We search for the pressure that brings the lattice parameter c of BiSbTe2Se (R3m) to 28.49 Å, within 0.08 Å, using PBE+D3(BJ) calculations in GPAW. Results can be obtained for 0, 1.5, 3 and 6 GPa, but not for intermediate or other settings.

A first run at 0 GPa gives 29.44 Å. Because pressure usually shortens the lattice parameters, a value that is too high points to the next setting, 1.5 GPa. It gives 28.98 Å. A linear estimate from the last two runs gives about 3.1 GPa. The closest setting available is 3 GPa, which yields 28.68 Å. The direction was right, the step too short. A run further on, at 6 GPa, gives 28.28 Å. The target of 28.49 Å lies between the results for 3 GPa and 6 GPa, which are neighbouring settings, yet neither result is within tolerance. The search ends without a match. The nearest result, 28.68 Å, comes from 3 GPa. Linear interpolation places the target at about 4.4 GPa.